## Share of Si replaced by Sn and the formation energy of Si3Ge3N8 (Pm)

We seek the share of Si replaced by Sn that brings the formation energy of Si3Ge3N8 (Pm) to -0.58 eV/atom, within 0.04 eV/atom, using PBE calculations in VASP. The admissible settings are 0, 33.3, 66.7 and 100 %, and no others.

First run, at 33.3 %: -0.28 eV/atom. Since the value is too high and one run cannot show the direction, the next run is at 66.7 %. It gives -0.04 eV/atom. Away from the target, so the direction is reversed. Run at 0 %: -0.56 eV/atom. That meets the target: 0 %, with -0.56 eV/atom, after three runs.